The minimum optical phonon frequency of crystals that contain lithium and the choice of a crystal

We now seek, among 13 crystals that contain lithium, a crystal with a minimum optical phonon frequency of 81 cm⁻¹, allowing 6 cm⁻¹. The minimum optical phonon frequency is obtained with rev-vdW-DF2 in CP2K 2026.2 for one candidate after another. For each candidate, the volume per atom is already known from previous calculations, and the table below gathers them.

```
candidate,structure,volume per atom (Å³)
Li2GaRh,F-43m,13.392
BaLiAs,P-6m2,27.144
Li3Y,Fm-3m,23.452
BaLiBi,P-6m2,34.063
LiInTe2,P-4m2,33.330
Li2ZnIr,F-43m,13.366
LiInSeS,I2_12_12_1,24.741
Li2AlAg,F-43m,15.629
LiGaSeS,I2_12_12_1,21.932
LiGaS2,I-42d,20.238
LiInTe2,R3m,33.332
LiCdBi,P4/nmm,24.161
KLiTe,P6_3/mmc,30.486
```

Among crystals that contain lithium, a larger volume per atom has mostly gone together with a lower minimum optical phonon frequency in earlier results, and the search makes use of this. Starting with LiGaS2, we find a minimum optical phonon frequency of 100 cm⁻¹. Since the value is too high, the next candidate is LiGaSeS, with a larger volume per atom of 21.932 Å³. Its result is 78 cm⁻¹. Since the result is within the tolerance, the search has found its crystal.